### Screening crystals that contain hafnium for a target elastic constant C11

Out of 16 crystals that contain hafnium, I want one whose elastic constant C11 comes to 283.4 GPa within 10.0 GPa. The calculations use PET-OMAD-S in UPET, and I do them for one candidate at a time. The candidates and their mean nearest-neighbour distances, taken from earlier calculations, are listed below.

```
candidate     structure  mean nearest-neighbour distance (Å)
HfVWC3             P3m1                               2.1496
HfTiC               R3m                               2.1555
HfIn3N4           Pm-3m                               2.3203
Hf2Si4Ge3C3        P3m1                               2.1202
HfTa3C4          P4/mmm                               2.2197
Hf2NbMoN4         P-6m2                               2.1930
HfSn5N8           F-43m                               2.1129
Hf2SN            P4/mmm                               2.4129
Hf2VN3            P-3m1                               2.1646
CaLi2HfSn4       P4/mmm                               3.0697
ZrHfO4           I4_1/a                               2.0531
HfCdAu2Sn2          R3m                               2.7790
ZrHfTi2Nb2N6       P3m1                               2.1671
HfTi7S8           P-6m2                               2.4539
Zr5Hf            P6/mmm                               2.9452
HfAgSn            P-62m                               2.7939
```

Earlier results for crystals that contain hafnium show that those with a larger mean nearest-neighbour distance mostly have a lower elastic constant C11. This relation guides the choice among the candidates. Starting with Hf2Si4Ge3C3, I obtain an elastic constant C11 of 150.0 GPa. Since the result is below the target, I picked a crystal with a smaller mean nearest-neighbour distance: ZrHfO4, at 2.0531 Å. It gives 458.3 GPa. The straight line through the last two results meets the target near a mean nearest-neighbour distance of 2.0912 Å, so I ran HfSn5N8, whose mean nearest-neighbour distance of 2.1129 Å is the closest left. It gives 287.0 GPa. This crystal meets the criterion, so I stopped after three runs.